# Finding the biaxial strain in the plane normal to [001] that gives BeTe (zinc blende) a wanted energy above the undeformed crystal

Using r2SCAN in the unnamed plane-wave code, the energy above the undeformed crystal of BeTe (zinc blende) is calculated at several values of the biaxial strain in the plane normal to [001] until it comes to 6.7 meV/atom, within 0.7 meV/atom. The available settings are -3, -2.5, -2, -1.5, -1 and -0.5 %. Runs at other values are not possible.

Starting at -0.5 %, the value comes out as 0.4 meV/atom.

The value so far is too low. Since the energy rises as the crystal is deformed further, the next setting should lie on the side that corrects this, so the next run uses -1 %. It gives 1.6 meV/atom.

The last step went the right way but not far enough, so the next run is at -2 %, further on. It gives 6.6 meV/atom.

This is within the tolerance, so the search stops here.